Biaxial strain in the (001) plane as a control parameter for the maximum zone-centre phonon frequency without LO shift of Ba2LaNbO6 (C2/m)

This section determines which biaxial strain in the (001) plane brings the maximum zone-centre phonon frequency without LO shift of Ba2LaNbO6 (C2/m) to 771.14 cm⁻¹ within 1.00 cm⁻¹, using r2SCAN in the unnamed code. Calculations are available only at -3.6, -2.4, -1.2 and 0 %.

A first calculation at -2.4 % yields 776.91 cm⁻¹. Since the result is too high and its dependence on the setting is not yet known, a second run follows at -1.2 %. It yields 770.45 cm⁻¹. This meets the target 771.14 cm⁻¹ within the tolerance, and no further run is needed.